# Screening crystals of space group C2 for a chosen band gap

The question is which of 8 crystals of space group C2 has a band gap of 5.1 eV, within 0.1 eV. The band gap is calculated with PBEsol in VASP, one candidate at a time.

The mean nearest-neighbour distance of each candidate, known from earlier calculations, is listed below.

| candidate | mean nearest-neighbour distance (Å) |
|---|---|
| Ti3TaSi4Ge4 | 2.544 |
| Si3Ge3P8 | 2.283 |
| Zn2Sn2SbP3 | 2.434 |
| LuBiSb | 3.038 |
| ZrSi2O6 | 1.662 |
| BaSrGa4Te8 | 2.758 |
| CdAu10Sn | 2.846 |
| ZrTiFe2Pb2Bi2O12 | 1.992 |

Among crystals of space group C2, a larger mean nearest-neighbour distance has mostly come with a smaller band gap in earlier results, which guides the selection.

Starting with ZrTiFe2Pb2Bi2O12, the result is 0.6 eV. Since the result is too low, ZrSi2O6 is taken next, with its smaller mean nearest-neighbour distance of 1.662 Å. It gives 5.2 eV. With this value inside the tolerance, the search is complete after two runs.